The question: which of 12 crystals that contain gallium has a band gap of 1.162 eV, within 0.200 eV? We calculate the band gap with PBEsol in Quantum ESPRESSO, one candidate at a time. Here is the formation energy for each candidate, taken from earlier calculations.

```
candidate      structure  formation energy (eV/atom)
Al2Ga3N5           I-4m2                      -0.970
Sr2TaGaO6          Fm-3m                      -2.872
Ga4Sb3As             R3m                      -0.142
AlGa3As2P2           R3m                      -0.378
NaGaSi2O6           C2/c                      -2.538
AlGa3As3N           Pmm2                      -0.295
Al4GaIn3N8            Cm                      -0.747
ScAl4Ga2InP8          Pm                      -0.504
GaIn2Sb3              Pm                      -0.075
AlGa3In2As3P3         Cm                      -0.305
Al5GaSb6            P31m                      -0.113
GaCuTeSe              Cc                      -0.325
```

We can use a trend from earlier results. For crystals that contain gallium, the band gap is mostly smaller where the formation energy is higher.

1. We begin with GaCuTeSe, which gives 0.213 eV.
2. Since the result is below the target, we pick Al2Ga3N5, with a lower formation energy of -0.970 eV/atom. Result: 2.558 eV.
3. Going by a straight line through the last two points, a formation energy of about -0.586 eV/atom should hit the target. The nearest candidate left is ScAl4Ga2InP8 (-0.504 eV/atom), giving 1.021 eV.

This is the crystal we were looking for, found after three runs.